### Which of the films with (001) faces that contain tellurium reaches the wanted net spin moment per atom

Task: among 8 films with (001) faces that contain tellurium, find one whose net spin moment per atom is 3.5 μB, within 0.1 μB. The net spin moment per atom comes from PBEsol calculations in VASP, done one at a time. For each candidate, the mean nearest-neighbour distance is already known from previous calculations. The table lists these values.

```
candidate     crystal structure                     film  mean nearest-neighbour distance (Å)
CeTe(001)             rock salt                   12.5 Å                                3.086
Ce2TeN(001)                   –   12 Å, N at the surface                                2.518
FeTe2(001)                 Pnnm                    9.6 Å                                2.447
Ce2TeS(001)                   –   12 Å, S at the surface                                2.924
CrGeTe2(001)               Pnnm                    6.1 Å                                2.783
Ce2PTe(001)                   –   12 Å, P at the surface                                2.930
NiSnTe2(001)                  –  13 Å, Ni at the surface                                2.650
EuTe(001)             rock salt                    6.4 Å                                3.171
```

For films with (001) faces that contain tellurium, earlier results show that the net spin moment per atom is mostly larger where the mean nearest-neighbour distance is larger. This helps in choosing which candidate to try.

The first candidate is Ce2PTe(001). Its net spin moment per atom comes out as 0.5 μB. Too low. The search moves to a larger mean nearest-neighbour distance and takes EuTe(001) (3.171 Å). Its result is 3.5 μB. That settles it: this is the crystal that was looked for.